The aim was to find the biaxial strain in the (0001) plane at which the volume per atom of AlBiO3 (R3m) reached 10.85 Å³, within 0.05 Å³. This was done with r2SCAN calculations in GPAW 26.7.0. Runs were possible at -2.4, -1.2, 0, +1.2 and +2.4 % and at no intermediate or further settings.

The first value obtained, at 0 %, was 11.32 Å³. At this stage the result was too high. It is known that stretching a crystal usually gives it more volume, so the search moved to -1.2 %. There the value was 11.08 Å³.

A linear estimate from the last two runs put the target at about -2.4 %, so the next run was made at the nearest available setting, -2.4 %. It gave 10.85 Å³. The result lay within the tolerance of the target, so the search for 10.85 Å³ was complete after three runs.